A search was made for the biaxial strain in its plane at which the ionisation energy of Sn4TeSe3 (single layer) equals 4.731 eV to within 0.020 eV, using LDA as implemented in PySCF 2.15.1. All calculations start from geometries that had been relaxed with HSE06. Calculations are available only at 0, +0.75, +1.5 and +2.25 %, so the search is confined to these settings.

The first calculation, at +0.75 %, gives 4.779 eV.

To learn how the value responds, a second run at 0 % follows the first, too high, result. It gives 4.686 eV.

Although the target of 4.731 eV lies between the values obtained at the neighbouring settings 0 % and +0.75 %, neither value is within the tolerance, so the search found no setting. The nearest result, 4.686 eV, belongs to 0 %, and interpolating along a straight line gives about +0.36 % as the point where the target would be reached.